### Which biaxial strain in the (001) plane gives AlBAs2 (P-4m2) the required density

We search for the biaxial strain in the (001) plane that brings the density of AlBAs2 (P-4m2) to 4.280 g/cm³ within 0.009 g/cm³, using PBEsol in Quantum ESPRESSO 7.5. The setup permits calculations at -1, 0, +1 and +2 % and at no other settings.

At +2 %, the first run yields 4.227 g/cm³. The current result is too low, and stretching a crystal usually lowers its density. The search therefore tries 0 % next and obtains 4.339 g/cm³. A linear estimate from the last two results points to roughly +1.1 %, so the next run goes to +1 %, the closest available setting, and returns 4.282 g/cm³. That meets the target of 4.280 g/cm³ within the tolerance, and the search stops.

The table below lists every run described above, in the order we made them.

| strain (%) | density (g/cm³) |
|---|---|
| 2 | 4.227 |
| 0 | 4.339 |
| 1 | 4.282 |